# Finding a crystal with a given elastic constant C44 among crystals that contain copper

Calculations with PET-OMat-S, run in UPET, are used here to find which of 12 crystals that contain copper has an elastic constant C44 of 120.41 GPa, within a tolerance of 4.00 GPa, testing one candidate at a time. Earlier calculations already provide the volume per atom of each candidate, as listed below.

```
candidate      structure  volume per atom (Å³)
In4NiCu7           P-3m1                  15.0
Cu4Ru               R-3m                  12.4
Cu5AgSn6             R-3                  20.3
Zn5NiCu4          P4/mmm                  12.8
CoNi2Cu4Pt          P4mm                  11.9
MgCuSb      half-Heusler                  20.2
Al4Ni5Cu          P4/mmm                  11.8
FeCuSbAs            P3m1                  16.9
LiGaCuAu           F-43m                  14.5
Cr2Cu2AsP           P4mm                  13.1
CuAu2Sn             P3m1                  19.1
Sr2CrCuO4         P4/mmm                  14.0
```

In earlier results for crystals that contain copper, the volume per atom and the elastic constant C44 have mostly moved in opposite directions, so that a larger volume per atom meant a lower elastic constant C44. The search follows this trend. We start with Cu5AgSn6. Its elastic constant C44 is 29.54 GPa. To bring the value up toward the target, we take CoNi2Cu4Pt, with a smaller volume per atom of 11.9 Å³. Its result is 119.29 GPa. With this, the target of 120.41 GPa is met within the tolerance, and the search among the crystals is over.